I ask at which share of Ga replaced by Al the lattice parameter a of NbGa3 (I4/mmm) reaches 5.420 Å, within 0.002 Å, and answer this with PBE calculations in GPAW. The settings available to me were 0, 16.7, 66.7, 83.3 and 100 %, and I have no results in between.

A first calculation at 83.3 % results in 5.441 Å. Since the result is too high and one run does not indicate the direction, I add a run at 16.7 %, which gives 5.421 Å. The result agrees with 5.420 Å within the tolerance, which concluded the search. In total I made two runs.